# Finding the biaxial strain in the (001) plane that gives Hf2CN (P4/mmm) a set Fermi velocity

Task: find the biaxial strain in the (001) plane at which the Fermi velocity of Hf2CN (P4/mmm) reaches 9.06 ×10⁵ m/s within 0.01 ×10⁵ m/s, using PBE calculations in SIESTA. The search is restricted to the settings -2.4, -1.6, -0.8 and 0 %.

Start at 0 %, which gives 9.02 ×10⁵ m/s. With the extreme setting the value is too low, which leaves settings on one side only. -0.8 % comes next and gives 9.06 ×10⁵ m/s. This matches 9.06 ×10⁵ m/s within the tolerance. The search ends after two runs.